In this exercise, we look for the pressure at which Si7Ge (Amm2) has a volume per atom of 20.344 Å³, to within 0.060 Å³. The calculations use PET-OMAD-S in UPET. Keep in mind that runs exist for 0, 1.5, 3, 4.5 and 6 GPa only.

At 1.5 GPa, the first calculation gives 19.975 Å³. We move to 0 GPa, since the value so far is too low and pressure lowers the volume per atom. This run gives 20.317 Å³. We are within the tolerance now, so the search stops here after two runs.